Determination of the share of O replaced by S at which Zn5CdO6 (P3m1) attains a prescribed lattice parameter a

Calculations with LDA, performed with CP2K, are used to establish at which share of O replaced by S the lattice parameter a of Zn5CdO6 (P3m1) comes to 3.5477 Å within 0.0300 Å. The settings open to calculation are restricted to 0, 33.3, 50, 83.3 and 100 %.

At 33.3 %, the first run yields 3.4368 Å.

Because the value is too low and the direction of the required change is not yet known, a second calculation is performed at 50 %. The result is 3.5423 Å. This value lies within the tolerance of the target, so the search is concluded after two runs.